The target is a mean nearest-neighbour distance of 1.919 Å for MgGeN2 (Pna2_1), with a tolerance of 0.001 Å. We vary the biaxial strain in the (100) plane and compute each setting with LDA in VASP. Runs are possible only at 0, +1, +2 and +3 %, and the search therefore stays within this set.

We begin with a run at +2 %. It gives 1.913 Å.
So far the value is too low. We know that stretching a crystal usually moves its atoms apart. The next run therefore uses +3 % and returns 1.919 Å.
The value falls within the tolerance. We stop the search.